This section records a search for the share of Ga replaced by Al that brings the band gap of Ga2O3 (C2/m) to 2.60 eV, with a tolerance of 0.10 eV. All runs use LDA in GPAW. The geometries were taken from an earlier relaxation with PBEsol. Calculations are available only at the following settings: 0, 25, 50, 75 and 100 %.

The first setting tried is 100 %, and the value there is 4.59 eV. With the first value too high at an end of the available range, all remaining settings lie on one side of it. Next comes 50 %, at which the result is 3.30 eV. A linear estimate from the last two runs puts the target at about 23 %. The closest setting available is 25 %, and it gives 2.65 eV. As this falls within the tolerance, the search is complete.